## ZnPbI4 (P3m1): solving for the biaxial strain in the (0001) plane that yields a given minimum direct gap

Goal of this workflow: a minimum direct gap of 1.76 eV (within 0.02 eV) for ZnPbI4 (P3m1), reached by adjusting the biaxial strain in the (0001) plane. Each run is a PBE+D3(BJ) calculation in VASP. You can choose from -2.4, -1.2, 0, +1.2 and +2.4 %. Other settings cannot be run.

At 0 %, the first calculation comes out at 2.01 eV. This is too high. To find out which way the value moves, we make a second run at -2.4 % and get 2.14 eV. The step took us in the wrong direction, so the next run is at +1.2 %, on the opposite side. The result is 1.89 eV. Going by a straight line through the two latest results, the target should be at roughly +3.1 %. So we take +2.4 %, the nearest available, and obtain 1.77 eV. Since the value is within the tolerance, the workflow stops at this point.